## Screening crystals of two elements for a target volume per atom

The search covers 10 crystals of two elements. The target is a volume per atom of 12.5 Å³ with a tolerance of 0.6 Å³, and each candidate is calculated singly with rVV10 in VASP 6.6.1. The mean atomic mass is already known for every candidate. The table below lists it.

```
candidate        mean atomic mass (u)
GaSe (P6_3mc)                   74.35
NbN (NiAs type)                 53.46
SnSe (Pnma)                     98.84
WTe2 (R3m)                     146.35
CdO (rock salt)                 64.20
FeBr3 (R-3)                     73.89
Cr3Pt (Pm-3n)                   87.77
VCl3 (R-3)                      39.32
NbO2 (Cm)                       41.63
Ti3Cu (Pm-3n)                   51.79
```

For crystals of two elements, those with a higher mean atomic mass have mostly shown a larger volume per atom in earlier results. The choice of the next candidate follows this pattern.

The search starts with WTe2, which gives 27.0 Å³.

Too high a value calls for a lower mean atomic mass. The candidate Cr3Pt, with 87.77 u, is calculated next and gives 12.9 Å³.

This crystal meets the target of 12.5 Å³ within the tolerance. Two runs were needed in total.